I need the biaxial strain in the (001) plane at which ZnO2 (Pa-3) has a minimum optical phonon frequency of 125.01 cm⁻¹, with a tolerance of 0.60 cm⁻¹. To find it I ran r2SCAN calculations in the unnamed code at several settings. Runs are available only at 0, +1, +2 and +3 %.

The first run, at +3 %, gives 120.60 cm⁻¹. I began at one end of the available settings. The value was too low, so the only settings left to try were on one side, and I continued with +1 %. It gave 128.90 cm⁻¹.

A linear estimate from the last two points puts the target near +1.9 %. I ran the closest setting, +2 %, and got 125.11 cm⁻¹. The result is within tolerance of the target, so no further runs are needed. Total: three runs.